The Debye temperature of crystals with the rock-salt structure and the search for a target value

The task is to find, among 14 crystals with the rock-salt structure, a crystal with a Debye temperature of 499 K within 20 K. We calculate one candidate after another with PBEsol, using the unnamed plane-wave code.

The following table gives the mean atomic mass for each candidate, which is known before the search.

```
candidate	mean atomic mass (u)
ScSe	61.96
PbTe	167.40
InS	73.44
ScS	38.51
GeTe	100.11
GaSb	95.74
BaS	84.70
GdAs	116.09
AlN	20.49
SnTe	123.16
YP	59.94
CdS	72.23
TaC	96.48
TiAs	61.39
```

Earlier results for crystals with the rock-salt structure show that those with a higher mean atomic mass mostly have a lower Debye temperature. I use this to guide the choice. Our first calculation treats TiAs and gives a Debye temperature of 433 K. Because the result is too low, we move to a lower mean atomic mass and choose YP (59.94 u). Its result is 435 K. With the result below the target, we turn to a lower mean atomic mass. The candidate ScS has a mean atomic mass of 38.51 u and gives 509 K. The result falls within the tolerance, so this is the crystal the search is after.